Search over share of In replaced by Al for the Debye temperature of In4SbAsP2 (Pmm2)

Calculations with PBEsol in the unnamed plane-wave code were used to find the share of In replaced by Al at which the Debye temperature of In4SbAsP2 (Pmm2) came to 343 K, to within 6 K. Runs were available for 25, 50, 75 and 100 %, and only for these.

At 50 %, the starting point, the result was 304 K.

Too low so far. The direction could not be told from one run, so a run at 100 % was added, which gave 400 K.

A straight line through the last two runs reached the target at about 70 %. The nearest available setting was 75 %, which gave 346 K.

Since this met the target within the tolerance, the search was complete after three runs.

The runs described above are listed below in the order in which they were carried out.

| share replaced (%) | elastic Debye temperature (K) |
|---|---|
| 50 | 304 |
| 100 | 400 |
| 75 | 346 |